A screen of crystals that contain nitrogen by quasiparticle mass enhancement

The question here is which of 12 crystals that contain nitrogen reaches a quasiparticle mass enhancement of 1.18, give or take 0.01. We calculated the quasiparticle mass enhancement one candidate at a time, using PBEsol+DMFT in w2dynamics. All crystal structures come from an earlier relaxation with r2SCAN. DMFT describes the paramagnet at 600 K. Here are the maximum lasting d-shell moments of all the candidates, as found in earlier calculations.

```json
[
  {"candidate": "ZrTaNb2N4", "structure": "P3m1", "max. lasting moment of a d shell (μB)": 0.031},
  {"candidate": "ZrNb3N4", "structure": "I4/mmm", "max. lasting moment of a d shell (μB)": 0.121},
  {"candidate": "ZrHf2TiN2", "structure": "Amm2", "max. lasting moment of a d shell (μB)": 0.083},
  {"candidate": "Nb2CN", "structure": "Imm2", "max. lasting moment of a d shell (μB)": 0.099},
  {"candidate": "Hf2TiN", "structure": "Cmmm", "max. lasting moment of a d shell (μB)": 0.182},
  {"candidate": "VW2N3", "structure": "R32", "max. lasting moment of a d shell (μB)": 0.242},
  {"candidate": "Nb6CN2", "structure": "P-31m", "max. lasting moment of a d shell (μB)": 0.049},
  {"candidate": "TiVN", "structure": "P4/nmm", "max. lasting moment of a d shell (μB)": 0.168},
  {"candidate": "Mo3N", "structure": "P6_322", "max. lasting moment of a d shell (μB)": 0.083},
  {"candidate": "MoN", "structure": "P6_3/mmc", "max. lasting moment of a d shell (μB)": 0.078},
  {"candidate": "Zr2Ti2CN3", "structure": "R3m", "max. lasting moment of a d shell (μB)": 0.114},
  {"candidate": "TaMo2N3", "structure": "R32", "max. lasting moment of a d shell (μB)": 0.146}
]
```

To pick candidates, we used a trend from earlier results for crystals that contain nitrogen. There, a larger maximum lasting d-shell moment mostly comes with a larger quasiparticle mass enhancement.

First we calculated ZrHf2TiN2: 1.05.

The result is too low. VW2N3, with a maximum lasting d-shell moment of 0.242 μB, is a candidate with a larger maximum lasting d-shell moment, and it gives 1.18.

Since this is within the tolerance of the target, we can stop here.